The aim is to find which of 10 crystals that contain tungsten has a density of states near the Fermi level of 0.25 states/eV per atom, to within 0.01 states/eV per atom. The density of states near the Fermi level is calculated with SCAN in VASP, one candidate at a time. Each structure had first been relaxed with r2SCAN. Known values of mean atomic mass for the candidates are as follows.

| candidate | structure | mean atomic mass (u) |
|---|---|---|
| W2Mo3N5 | P-6m2 | 73 |
| TaWN2 | Imm2 | 98 |
| ZrTiWSi6 | P2 | 55 |
| ZrTiWC2 | R3m | 69 |
| TaAgW3 | Cm | 168 |
| CoPtW2 | Pmm2 | 155 |
| WP2 | C2/m | 82 |
| CuPtW2 | Pmm2 | 157 |
| Ta3W3N4 | P4mm | 115 |
| AlCoCuW | P4mm | 83 |

For crystals that contain tungsten, previous results indicate that the mean atomic mass and the density of states near the Fermi level tend to rise together, a higher mean atomic mass mostly accompanying a higher density of states near the Fermi level. The next candidate is chosen with this in mind. The first calculation, for Ta3W3N4, yields 0.27 states/eV per atom. The result is above the target, which points to a crystal with a lower mean atomic mass. TaWN2, whose mean atomic mass is 98 u, gives 0.33 states/eV per atom. The result for TaWN2 moved away from the target, against the rule of thumb, so mean atomic mass is not all that counts. The search continues. Since the result exceeds the target, W2Mo3N5 is chosen next for its lower mean atomic mass of 73 u. Its value is 0.58 states/eV per atom. The value for W2Mo3N5 departs from the target, contrary to expectation from its mean atomic mass. Other factors play a part, and the search proceeds. Since the result exceeds the target, ZrTiWSi6 is chosen next for its lower mean atomic mass of 55 u. Its value is 0.24 states/eV per atom. Being within the tolerance, this crystal satisfies the search, and no further candidates are examined.